To find the share of In replaced by Ga that brings the lattice parameter a of In2Pt (antifluorite) to 6.3970 Å (within 0.0010 Å), I ran a series of PET-MAD-S 1.6 calculations with UPET. The choice is limited to 0, 2.5, 3.85 and 6.25 %, so any answer has to be one of those.

The run at 3.85 % is the starting point, and it yields 6.3913 Å. Too low, but a single run doesn't show the trend. A second run at 6.25 % gives 6.3818 Å. A straight line through the last two runs reaches the target at about 2.4 %. The nearest available setting is 2.5 %, which gives 6.3970 Å. The result is within the tolerance around the target, which ends the search after three runs.